We sought, among 10 films that contain zirconium, a crystal with a density of states near the Fermi level of 0.29 states/eV per atom, within 0.03 states/eV per atom. The density of states near the Fermi level was calculated for one candidate at a time with PBEsol in VASP. Each candidate's mean nearest-neighbour distance is already known from earlier calculations, and the values are tabulated as follows.

```
candidate       crystal structure   film  mean nearest-neighbour distance (Å)
Zr3CN(0001)                   R-3  5.3 Å                                2.116
ZrWSi(010)                   Ima2  6.2 Å                                2.509
ZrTi2CN2(110)              I4/mmm  8.8 Å                                2.071
Zr2HfN3(110)               I4/mmm  4.5 Å                                2.196
ZrN(110)                rock salt  9.6 Å                                2.202
ZrHfC2(100)                P4/nmm  9.8 Å                                2.222
Zr2HfTiN2(010)               Amm2  7.6 Å                                2.147
ZrNiSi2(100)               Pmn2_1  7.7 Å                                2.408
ZrHfZn(110)                  I4mm  9.1 Å                                2.806
MgZr(11-20)                  R-3m  9.1 Å                                2.947
```

For films that contain zirconium, earlier calculations indicate that the density of states near the Fermi level is mostly higher where the mean nearest-neighbour distance is larger. This relation informed the order in which candidates were examined.

We began with ZrHfC2(100), obtaining a density of states near the Fermi level of 0.36 states/eV per atom. This is too high, so a crystal with a smaller mean nearest-neighbour distance was chosen next: Zr2HfTiN2(010), with a mean nearest-neighbour distance of 2.147 Å. It gives 0.89 states/eV per atom. Contrary to the expected trend, Zr2HfTiN2(010) moves the result away from the target, so the mean nearest-neighbour distance cannot be the sole guide. Being above the target, this result points to a smaller mean nearest-neighbour distance. ZrTi2CN2(110), with 2.071 Å, was therefore calculated next and gives 0.29 states/eV per atom. The search thus ends with this crystal, whose value agrees with the target of 0.29 states/eV per atom within the tolerance.